The biaxial strain in the (0001) plane is varied until the band gap of InTe (P6_3/mmc) comes to 0.70 eV, within 0.01 eV. The runs use HSE06@PBE in GPAW 26.7.0. The structures were relaxed with a different method, PBE+D3(BJ), before these calculations. A run can be set up at -3.6, -2.4, -1.2 and 0 %, but not at any other setting.

The search starts at −3.6 %. The result is 0.90 eV. The first run used a setting at one end of the range, and its result was too high. Only settings on one side of it remain. The next run uses −1.2 % and gives 0.77 eV. A straight line through the last two runs reaches the target at about +0.1 %. The nearest available setting is 0 %, which gives 0.70 eV. This is within the tolerance, and the search ends after three runs.

All runs are collected here in the order they were carried out.

| strain (%) | band gap (eV) |
|---|---|
| −3.6 | 0.90 |
| −1.2 | 0.77 |
| 0 | 0.70 |